The 10 candidates are crystals of space group P4/mmm that contain tin, and the aim is an elastic constant C44 of 21.7 GPa within 4.0 GPa. Calculations use PBEsol in the unnamed plane-wave code, one candidate per run. Earlier calculations give the following values of mean nearest-neighbour distance for the candidates.

| candidate | mean nearest-neighbour distance (Å) |
|---|---|
| Ti2GeSnO6 | 2.0842 |
| NaLaSn2O6 | 2.1735 |
| Co2AuSn | 2.6617 |
| NiPdSn4 | 2.7170 |
| InCuSn2 | 3.1507 |
| NiIrSn4 | 2.6988 |
| CoCuSn4 | 2.6829 |
| Co2NiSn | 2.5896 |
| CoNiSn2 | 2.6959 |
| AgAu2Sn | 2.8457 |

Previous results for crystals of space group P4/mmm that contain tin indicate that a larger mean nearest-neighbour distance mostly comes with a lower elastic constant C44. Candidates were chosen with this in mind. For CoCuSn4, taken first, the elastic constant C44 is 32.8 GPa. Above target, so the next candidate has a larger mean nearest-neighbour distance: NiPdSn4 at 2.7170 Å, giving 23.2 GPa. With this, a crystal matching the target of 21.7 GPa is identified. The search ends here.